# AlGa3In2Sb6 (P3m1): biaxial strain in the (0001) plane required for a target density

The aim is the biaxial strain in the (0001) plane that brings the density of AlGa3In2Sb6 (P3m1) to 5.416 g/cm³, within 0.006 g/cm³. Calculations with r2SCAN in GPAW answer this. Runs exist for -0.5, 0, +0.5 and +1 % and for no other setting.

We start at 0 %, which gives 5.373 g/cm³. The result is too low. It is known that stretching a crystal usually lowers its density, which points to -0.5 %. The run at -0.5 % gives 5.420 g/cm³. The target of 5.416 g/cm³ is thus met within tolerance, after two runs.